Calculations with r2SCAN in the unnamed code were used to find at which isotropic strain the pressure of SiC (zinc blende) came to 19.95 GPa, within 1.00 GPa. No runs were possible at settings other than -3, -2.5, -2, -1.5, -1 and -0.5 %.

A first run was made at -1 %, giving 7.26 GPa. The last value was too low. The next setting, -2.5 %, was taken from the side indicated by the fact that compressing the lattice raises the pressure, and the run gave 19.98 GPa.

That value was close enough to 19.95 GPa, and the search stopped there, having taken two runs. Interpolating between the runs put exactly 19.95 GPa at about -2.496 %.